## Finding the pressure that gives AlRh (CsCl type) a chosen Fermi velocity

Let me now determine at which pressure the Fermi velocity of AlRh (CsCl type) equals 5.8 ×10⁵ m/s to within 0.1 ×10⁵ m/s. I calculate it with PBEsol, running GPAW. Keep in mind that the only settings I am able to compute are 0, 5, 10 and 15 GPa.

The first run, at 0 GPa, gives 5.6 ×10⁵ m/s. Since the first run sat at the edge of the range and fell short, I can only move in one direction. I take 5 GPa and obtain 5.8 ×10⁵ m/s. That is within the tolerance, so I stop here.